## Adjusting biaxial strain in the (001) plane to reach a target volume per atom for Cu (fcc)

Calculations with PBEsol in Quantum ESPRESSO are used to find the biaxial strain in the (001) plane that gives Cu (fcc) a volume per atom of 11.21 Å³, with a tolerance of 0.01 Å³. Runs are available at -1, 0, +1 and +2 % and at no intermediate or further settings.

Starting at 0 %, the calculated value is 11.26 Å³. It is known that stretching a crystal usually gives it more volume. With the current value too high, this points to -1 % as the next setting. The run gave 11.21 Å³. This meets the target within the tolerance. The search stops here, with two runs made in total.